Finding the biaxial strain in the (10-10) plane that gives Zn2HgTe2Se (P3m1) the wanted mean nearest-neighbour distance

The goal is a mean nearest-neighbour distance of 2.5986 Å for Zn2HgTe2Se (P3m1), within 0.0020 Å. We change the biaxial strain in the (10-10) plane and calculate the mean nearest-neighbour distance with PBEsol, using the unnamed code. You can run the calculation at 0, +1.5, +3 and +4.5 %, but at no other setting.

Run 1 is at 0 %. We get 2.5657 Å.

The current value is too low. Because stretching a crystal usually moves its atoms apart, the next setting is +3 %. This run gives 2.5880 Å.

A straight line through the last two runs reaches the target at about +4.4 %. The nearest available setting is +4.5 %. It gives 2.5989 Å.

This lies within the tolerance. The search took three runs.